The task is to pick, from 13 crystals that contain titanium, one with an elastic constant C11 of 229 GPa, allowing 10 GPa either way. The elastic constant C11 of each candidate is calculated with PBEsol in the unnamed code, one at a time. For each candidate, the formation energy is known from previous calculations. These values are collected here.

| candidate | formation energy (eV/atom) |
|---|---|
| Ti3SnPb2O9 (P-3m1) | -2.34 |
| TiTa2N (P4/nmm) | -0.87 |
| Ti3InN2 (P6_3/mmc) | -1.45 |
| CdTiO3 (R3c) | -2.31 |
| Ti2TaW (Heusler) | 0.09 |
| MgTiN2 (P3m1) | -1.29 |
| Ti3Nb2N5 (R-3m) | -1.62 |
| TiAl5Rh (P4/mmm) | -0.55 |
| Ti4O (Pm-3m) | -1.18 |
| TiMoSiC (P6_3mc) | -0.63 |
| HfTiGe (P4/nmm) | -0.45 |
| TiNbN2 (P4/nmm) | -1.54 |
| HfTi2N2O (I4mm) | -2.07 |

Among crystals that contain titanium, earlier results show that the elastic constant C11 is mostly lower when the formation energy is higher. This guided which candidate we tried. The calculation for TiMoSiC, the first candidate, gives 325 GPa. We need to bring the value down, so the next crystal should have a higher formation energy. We pick Ti2TaW (0.09 eV/atom) and get 219 GPa. With this result the crystal meets the requirement, and the search stops.